Finding the biaxial strain in the (0001) plane that gives GeBiSbTe4 (R3m) a chosen density

The biaxial strain in the (0001) plane is varied until the density of GeBiSbTe4 (R3m), calculated with rev-vdW-DF2 in VASP 6.6.1, lies within 0.006 g/cm³ of 6.891 g/cm³. Calculations are available only at -1.5, -1, -0.5 and 0 %.

Starting at 0 %, the value is 6.809 g/cm³. The value so far is too low. Since stretching a crystal usually lowers its density, the next setting is -1 %, which gives 6.872 g/cm³. A linear estimate from the last two runs puts the target near -1.30 %. The closest available setting is -1.5 %, which gives 6.903 g/cm³. The neighbouring settings -1.5 % and -1 % bracket the target of 6.891 g/cm³, but neither result lies within the tolerance. The closest is -1.5 %, with 6.903 g/cm³. A straight line between the two results reaches the target at about -1.31 %.